The mean nearest-neighbour distance of AlBiO3 (R3m) as a function of biaxial strain in the (0001) plane: work so far

We want to find the biaxial strain in the (0001) plane at which the mean nearest-neighbour distance of AlBiO3 (R3m) comes to 1.9485 Å, to within 0.0004 Å, using PBEsol calculations in VASP 6.6.1. We can run the calculation at 0, +0.5, +1 and +1.5 %, but not at settings between these values.

The search begins at 0 %, with a result of 1.9457 Å.
Our current value was too low. Physics helps here: stretching a crystal usually moves its atoms apart. That fixes the side of the next setting, +0.5 %, and the run there gave 1.9484 Å.
This result is inside the tolerance, so the search is complete.